The search covered 9 crystals of three elements, and the aim was a minimum direct gap of 3.4 eV, within 0.1 eV. The minimum direct gap was obtained for each candidate in turn with PBE+U in VASP 6.6.1. Before these calculations, the structures had been relaxed with a different method, PBEsol. For every candidate, the mean atomic mass had been known beforehand. The values are given below.

| candidate | structure | mean atomic mass (u) |
|---|---|---|
| MgRh2O4 | spinel | 42.02 |
| MgZnO2 | P3m1 | 30.42 |
| Si3SnO8 | Cmmm | 27.58 |
| HfTi3O8 | Cm | 37.51 |
| Sc2Si2O7 | C2/m | 23.46 |
| InCuSe2 | I-42d | 84.08 |
| W2MoO9 | Cmmm | 50.64 |
| Si3GeO8 | Cmmm | 23.74 |
| HfSnS4 | P2_1/m | 70.91 |

Among crystals of three elements, a higher mean atomic mass had mostly gone with a smaller minimum direct gap in earlier results. The choice of candidates followed this trend.

A first calculation, for Sc2Si2O7, gave a minimum direct gap of 4.6 eV. Since the result was too high, the search moved to HfTi3O8, a crystal with a higher mean atomic mass of 37.51 u. Its value was 3.4 eV. This result met the target of 3.4 eV within the tolerance, so the crystal sought had been identified after two runs.